The question here is which pressure brings the lattice parameter a of NiCu (WC type) to 2.4888 Å within 0.0020 Å, and we address it with PBE in GPAW 26.7.0. Because the runs could be performed only at 0, 2.5, 5 and 7.5 GPa, the search for the wanted value is restricted to these settings.

The search opens with a run at 0 GPa, which gives 2.5107 Å. The value so far was too high. Because pressure usually shortens the lattice parameters, the next run used 5 GPa, which gave 2.4885 Å. The value is therefore acceptable, and the search concludes after two runs in total.